### Biaxial strain in the (010) plane required for a given density of BaTeSe (Fmmm)

The objective is a density of 5.62 g/cm³ for BaTeSe (Fmmm), to within 0.01 g/cm³, by adjusting the biaxial strain in the (010) plane. Each run is a PBEsol calculation in GPAW 26.7.0. Calculations are available only at the following settings: -1, -0.5, 0, +0.5 and +1 %.

The starting point is +0.5 %. The result there is 5.53 g/cm³. With the result too low, the next setting is chosen on the side indicated by physics: stretching a crystal usually lowers its density. The run at -0.5 % returns 5.62 g/cm³. The result agrees with the target of 5.62 g/cm³ within the tolerance, so no further runs are needed.